### CsPbI3 (Pnma): setting the formation energy by changing the share of Pb replaced by Sn

For CsPbI3 (Pnma), the share of Pb replaced by Sn is changed until the formation energy is -1.142 eV/atom, within 0.004 eV/atom. All runs are done with PBE in GPAW 26.7.0. Only the values 0, 25, 50, 75 and 100 % can be sampled in the calculations.

A first run at 25 % yields -1.160 eV/atom.

The value is too low. A second run, at 50 %, is needed to see which way to go. It gives -1.139 eV/atom.

This meets the target of -1.142 eV/atom within the tolerance. The search ends.

The runs, interpolated, place an exact -1.142 eV/atom at about 46.4 %.